Calculations with MACE-MPA-0 in MACE 0.3.16 are used to determine the biaxial strain in the (001) plane at which Ti7IrSi8 (Pm) reaches a strain normal to the plane of -1.112 %, allowing a deviation of 0.100 %. Calculations are available only at -1, -0.5, +0.5 and +1 %, so the answer can be given only in terms of these settings.

At -0.5 %, the initial run produces 0.604 %. The present value is too high. Given that a crystal that is stretched in a plane usually gets thinner across it, the appropriate step is towards +0.5 %, and the run at that setting returned -0.570 %. From a straight line through the last two results, the target should be reached at about +0.96 %, and the run at the nearest available setting, +1 %, yields -1.135 %. The result is thus within the tolerance, which concludes the search after three runs.

For reference, the table that follows lists every run discussed so far, arranged in the sequence in which it was performed.

\begin{tabular}{lr}
\hline
strain (\%) & normal strain (\%) \\
\hline
-0.5 & 0.604 \\
0.5 & -0.570 \\
1 & -1.135 \\
\hline
\end{tabular}